## The share of Se replaced by Bi at which InAgSe2 (R-3m) attains a chosen lattice parameter a

Using UPET 0.3.1 with PET-OMAD-S, we looked for the share of Se replaced by Bi at which InAgSe2 (R-3m) attains a lattice parameter a of 3.9398 Å, accepting results within 0.0020 Å. Runs are available at 0, 3.85, 7.14 and 12.5 % and at no other settings.

At 3.85 %, the starting point, the result is 3.9550 Å.

This is too high. We needed a second point to see which direction helps and chose 12.5 %, which gives 3.9744 Å.

The last step went the wrong way, so the next run is on the other side, at 0 %. It gives 3.9389 Å.

That result lies within the tolerance, and no further runs were needed. The search took three runs in total.

For exactly 3.9398 Å, interpolating between the runs gives a setting of about 0.22 %.

The table below lists all of the runs described above, in the order in which they were carried out.

```
share replaced (%)   a (Å)
3.85                3.9550
12.5                3.9744
0                   3.9389
```